Task: find the biaxial strain in the (11-20) plane at which the density of Al5Ga3As8 (P3m1) reaches 4.25 g/cm³ within 0.01 g/cm³, using LDA calculations in CP2K. The calculations can be run at -2.4, -1.2, 0, +1.2 and +2.4 % and at no other setting.

The first run, at -1.2 %, gives 4.47 g/cm³. Stretching a crystal usually lowers its density. With the value too high, the search moves to 0 %, which gives 4.40 g/cm³. A straight line through the last two runs reaches the target near +2.6 %. The nearest available setting, +2.4 %, gives 4.25 g/cm³. This is within the tolerance of the target, so the search ends.